Locating a wanted density among crystals of four elements

Which of the 13 crystals of four elements reaches a density of 5.8 g/cm³, within 0.3 g/cm³, follows from calculations with MACE-MPA-0 in MACE, run for one candidate at a time.

Each candidate comes with a known mean atomic mass, given below.

```
candidate           mean atomic mass (u)
Sr2OsGeO6 (Fm-3m)                  53.41
AuPdSnBi (P3m1)                   157.77
HfTaNb2C3 (R3m)                    83.04
LiPb2BiO6 (P4/mmm)                 72.63
Li2VOsO6 (R3)                      35.10
RbTiCuP2 (P-4m2)                   51.77
Al4CoCu2Ir (Cmm2)                  60.77
MgMn5Se3S3 (P3m1)                  52.67
Ga3InCd2O8 (R-3m)                  48.34
ZnPbSeS (R3m)                      95.90
TiPbSeO2 (P4/mmm)                  73.21
Hf3TaNbMn (R3m)                   144.04
HfTi2CN2 (P-3m1)                   52.37
```

For crystals of four elements, earlier results link a higher mean atomic mass to a higher density in most cases. The choice of the next candidate follows this trend.

HfTi2CN2 comes first and gives 8.3 g/cm³. Too high. A candidate with a lower mean atomic mass follows, namely Li2VOsO6 at 35.10 u, and yields 5.8 g/cm³. The search ends here, after two runs, with this crystal as the answer.